## Which share of Ni replaced by Pd brings YAlNi (P-62m) to the desired volume per atom

For YAlNi (P-62m), the aim was to find the share of Ni replaced by Pd at which the volume per atom reaches 18.4 Å³, to within 0.1 Å³. The calculations were made with MACE-MPA-0 in MACE. Only the settings 0, 33.3, 66.7 and 100 % can be run, and no values in between.

The first run, at 33.3 %, gave 19.1 Å³. The result is too high, but a single run cannot indicate the direction. A second run at 66.7 % gave 19.8 Å³. This step went in the wrong direction, so I tried 0 % on the other side. The result was 18.4 Å³. With this result the target is met within the tolerance, after three runs.

The following table summarises each run in turn, from first to last.

```
share replaced (%),volume per atom (Å³)
33.3,19.1
66.7,19.8
0,18.4
```